We have 14 crystals of the CsCl type, and we want to find one with a density of 6.8 g/cm³, within 0.4 g/cm³. The density is calculated with PBEsol+D3(BJ) in VASP, one candidate at a time.

The table below lists the mean atomic mass of each candidate, which is already known:

```
candidate  mean atomic mass (u)
YCu                        76.2
PbS                       119.6
TiNi                       53.3
LaHg                      169.8
LiF                        13.0
TiCo                       53.4
BaZn                      101.4
AlRh                       64.9
KI                         83.0
SnTe                      123.2
YTl                       146.6
WS                        108.0
TaN                        97.5
BiS                       120.5
```

Earlier results for crystals of the CsCl type show that those with a higher mean atomic mass mostly have a higher density as well. We can use this to guide our choice among the candidates.

1. First we take PbS, for which the density is 9.1 g/cm³.
2. To bring the value down, a crystal with a lower mean atomic mass is needed. TaN, with a mean atomic mass of 97.5 u, gives 16.4 g/cm³.
3. The result for TaN moved away from the target, against the rule of thumb. So the mean atomic mass is not all that matters here. We continue the search. To bring the value down, a crystal with a lower mean atomic mass is needed. LiF, with a mean atomic mass of 13.0 u, gives 2.8 g/cm³.
4. A linear estimate from the last two results suggests a mean atomic mass of about 37.9 u. Among the crystals still left, TiNi is nearest, at 53.3 u. Its result is 7.0 g/cm³.

We can stop here: this crystal meets the target of 6.8 g/cm³.